Dependence of the electron affinity of Ge (P6_3/mmc) on the thickness of a hydrogen-capped film with (10-10) faces

For Ge (P6_3/mmc), the thickness of a hydrogen-capped film with (10-10) faces is varied until the calculated electron affinity equals 2.847 eV within 0.020 eV. All runs use HSE06 in the unnamed code. Before these calculations, the structures had been relaxed with r2SCAN. Calculations are available only at the settings 3.5, 6.9, 10.4 and 13.9 Å.

The initial run is made at 10.4 Å and gives 3.279 eV. The value is above the target, and one result alone does not indicate the direction to go. A second run at 3.5 Å gives 2.842 eV. This meets the target of 2.847 eV within the tolerance, and the search concludes after two runs.